### Search over pressure for a chosen mean nearest-neighbour distance of Al2SbP (P-4m2)

At which pressure does the mean nearest-neighbour distance of Al2SbP (P-4m2) come to 2.437 Å, within 0.002 Å? This was answered with PBE+D3 calculations in CP2K. Runs were possible only at 0, 1, 2 and 4 GPa.

The first run, at 0 GPa, gave 2.482 Å. The value so far was too high. Since pressure usually brings the atoms closer together, the next run used 2 GPa, which gave 2.457 Å. A linear estimate from the last two runs put the target near 3.6 GPa. The run at 4 GPa, the closest setting available, gave 2.436 Å. This was within the tolerance, and the search for 2.437 Å ended after three runs.